The aim is to find the share of S replaced by Se at which the formation energy of CsHSO4 (P2_1/c) reaches -1.5722 eV/atom, to within 0.0200 eV/atom. Calculations with PBEsol in VASP 6.6.1 are used for this. Calculations are restricted to 0, 25, 50, 75 and 100 %, with no values in between.

The first run, at 50 %, gives -1.4444 eV/atom. The value is too high. With only one run the direction is unknown, so a second run follows at 75 %, giving -1.3234 eV/atom.

A straight line through the last two runs reaches the target at about 24 %. The nearest available setting is 25 %, which gives -1.5661 eV/atom. That is close enough to -1.5722 eV/atom, and the search finishes here.